### Determination of the biaxial strain in the (100) plane at which TaVO5 (Pmn2_1) attains a specified strain normal to the plane

This record addresses the following question: at which biaxial strain in the (100) plane does the strain normal to the plane of TaVO5 (Pmn2_1) reach 1.253 %, within 0.200 %? The answer is determined by calculations with PBE in the unnamed plane-wave code. The search is restricted to the computed settings, namely -3, -1.5, +1.5 and +3 %.

The run at +1.5 %, the first of the series, gives -1.142 %.

As a crystal that is stretched in a plane usually gets thinner across it, and the value obtained so far was too low, the search continued with -3 %. The result was 2.414 %.

A linear estimate from the last two results places the target near -1.5 %. The closest setting, -1.5 %, gives 1.173 %.

As the result falls within the tolerance, the search is complete.

A complete list of the runs described above follows, arranged in the order of execution.

```
strain (%)  normal strain (%)
1.5                    -1.142
-3                      2.414
-1.5                    1.173
```